This page follows a search among 14 crystals that contain gallium for a minimum direct gap of 1.478 eV, within 0.080 eV. Each candidate gets its own HSE06 calculation in VASP. We relax the crystal structures with r2SCAN before these calculations.

Below, each candidate comes with its known mean atomic mass.

\begin{tabular}{lrr}
\hline
candidate & structure & mean atomic mass (u) \\
\hline
GaInTe2 & I4/mcm & 110 \\
GaAl3As4 & R3m & 56 \\
AlGaIn4P6 & P3m1 & 62 \\
AlGa2In2As5 & R3m & 77 \\
Ga2TeSe2 & P1 & 85 \\
Sc5GaN6 & P-6m2 & 32 \\
ScGaN2 & P4/mmm & 36 \\
AlGa3P4 & P3m1 & 45 \\
Ga2In3As5 & C2 & 86 \\
Ga3In2As5 & Imm2 & 81 \\
TaGaPt & half-Heusler & 149 \\
GaBP2 & P-4m2 & 36 \\
AlGaIn2Sb3As & Amm2 & 96 \\
ScGaN2 & C2/m & 36 \\
\hline
\end{tabular}

Earlier results for crystals that contain gallium suggest a rule of thumb. If the mean atomic mass is higher, the minimum direct gap is mostly smaller, and this steers the search. We begin with Ga3In2As5 and obtain a minimum direct gap of 0.802 eV. The value falls short, and GaAl3As4 (mean atomic mass 56 u, which is lower) comes next, giving 2.119 eV. A straight line through the last two results puts the target at a mean atomic mass of about 68 u. Of the crystals left, AlGaIn4P6 comes nearest, with 62 u. It gives 1.517 eV. The search therefore ends with this crystal as the one we are looking for.